**Al3GaP4 (P-43m): finding the biaxial strain in the (111) plane that gives a chosen in-plane stress**

Which biaxial strain in the (111) plane puts the in-plane stress of Al3GaP4 (P-43m) at 1.1 GPa, within 0.2 GPa? Calculations with GFN1-xTB in tblite 0.8.0 settle it. Runs are only available at -1.6, -0.8, +0.8 and +1.6 %.

The first run, at -1.6 %, gives -2.6 GPa. Since more stretching needs more tensile stress and the value so far is too low, -0.8 % is the next setting to try. It gives -1.2 GPa.

The last two runs, joined by a straight line, put the target near +0.51 %. The closest available, +0.8 %, gives 1.1 GPa. That meets the target of 1.1 GPa within the tolerance, so no further runs are needed.